Determination of the biaxial strain in the (0001) plane that sets the minimum direct gap of Ga2SeS (P6_3mc)

For Ga2SeS (P6_3mc), the biaxial strain in the (0001) plane is varied until the minimum direct gap equals 1.04 eV within 0.02 eV. Each run uses PBE+D3(BJ) in VASP 6.6.1. Only the settings -0.75, 0, +0.75 and +1.5 % are accessible to the calculations.

Run 1 is made at 0 %. Result: 1.20 eV.

This is above the target. One run does not show which direction lowers the value, so a second run is made at +1.5 %. It gives 0.88 eV.

The last two runs define a straight line that meets the target at about +0.75 %. At +0.75 %, the nearest setting available, the result is 1.04 eV.

With this result inside the tolerance of the target, the search is complete.